For HgF2 (fluorite), the task is to tune the pressure until the volume per atom is 14.183 Å³ to within 0.080 Å³. The calculations were done with PBE in Quantum ESPRESSO. We can only run at 0, 1.5, 3 and 6 GPa, which means the closest match among those is the best we can report.

First run: 0 GPa, giving 14.907 Å³. The value so far is too high. Since pressure lowers the volume per atom, the next setting to try is 1.5 GPa, which gave 14.660 Å³. The linear estimate from the last two runs is about 4.4 GPa. I used the nearest available setting, 3 GPa, and got 14.437 Å³. Drawing a straight line through the last two results puts the target at roughly 4.7 GPa. The closest available setting, 6 GPa, gives 14.042 Å³. The target of 14.183 Å³ falls between the results for 3 GPa and 6 GPa, two neighbouring settings, yet neither one is close enough. 6 GPa comes nearest at 14.042 Å³. Interpolating linearly between them puts the target at roughly 4.9 GPa.